Tuning the volume per atom of Al2B4PN5 (Cm) by pressure

For Al2B4PN5 (Cm), the pressure is sought at which the volume per atom equals 12.4 Å³ within 0.1 Å³. All runs use rVV10 in the unnamed code. The data cover the settings 0, 0.5, 1 and 1.5 GPa and no others.

A first calculation at 1.5 GPa returns 11.9 Å³. At this point the value is too low. From physics, pressure lowers the volume per atom, so 1 GPa comes next, with a result of 12.1 Å³. Moving further in the same direction, to 0.5 GPa, gives 12.2 Å³. A further step in the same direction, to 0 GPa, returns 12.4 Å³. With that, the result lies within the tolerance, and the search stops after four runs.